The aim is to find, among 13 crystals that contain palladium, one with a density of states near the Fermi level of 0.97 states/eV per atom, within 0.03 states/eV per atom. Candidates are calculated one after another with PBEsol in VASP 6.6.1. The table below gives the volume per atom of every candidate, taken from earlier calculations.

```
candidate    structure  volume per atom (Å³)
CoPd             P-3m1                12.690
TiFeNi3Pd3       P-4m2                12.658
MnFePd3Pt3        Amm2                14.265
Fe4Co2NiPd        P4mm                11.544
Mg2AlPd          F-43m                16.386
PdPtW             Imm2                14.782
VPd             P4/mmm                13.613
Cu3AgPd2Sn2        R3m                15.254
PdSi2         fluorite                15.875
PdWGe           P4/nmm                15.809
In2Pd           I4/mmm                19.292
In2Pd3PCl          R3m                18.594
FeNi4Pd2Pt        P4mm                12.258
```

Previous results for crystals that contain palladium suggest a link: a larger volume per atom mostly comes with a lower density of states near the Fermi level. The choice of candidates follows this.

1. For a start, PdSi2 is taken. Its density of states near the Fermi level is 0.32 states/eV per atom.
2. The value lies below the target, so the next candidate needs a smaller volume per atom. Fe4Co2NiPd, with 11.544 Å³, gives 0.95 states/eV per atom.

That settles it: this is the crystal that was looked for.